I wanted to know at which biaxial strain in the (001) plane the band gap of Al3Ga2As3P2 (Cm) would come to 1.32 eV, within 0.04 eV. This was worked out with PBE calculations in VASP 6.6.1. The only settings at which runs could be carried out were 0, +1.2, +2.4 and +3.6 %.

The first setting tried was 0 %, and the result was 1.44 eV. With the first result too high at the outermost setting, only one direction was left to search. I then ran +1.2 %, and it gave 1.43 eV. Since the last step moved toward the target without reaching it, the next run was made further on, at +2.4 %, and gave 1.25 eV. Although the target of 1.32 eV fell between the results of +1.2 % and +2.4 %, neither of these neighbouring settings came within the tolerance, so the search found no setting. The nearest result was 1.25 eV, obtained with +2.4 %. Linear interpolation placed the target at roughly +1.9 %.